The strain normal to the plane of Fe7Ni (Pmmm) is to be brought to −1.21 %, within 0.20 %. The required biaxial strain in the (100) plane is found by runs with PET-OMat-S, done in UPET. Calculations can be carried out at -2, -1, +1 and +2 %, and at no other settings.

The search is started at −2 %. The result is 2.66 %. The present value is too high. The side to search is set by a known relation: a crystal that is stretched in a plane usually gets thinner across it. Accordingly +1 % is used. It yields −1.16 %. This lies within the tolerance of the target. The search is finished after two runs.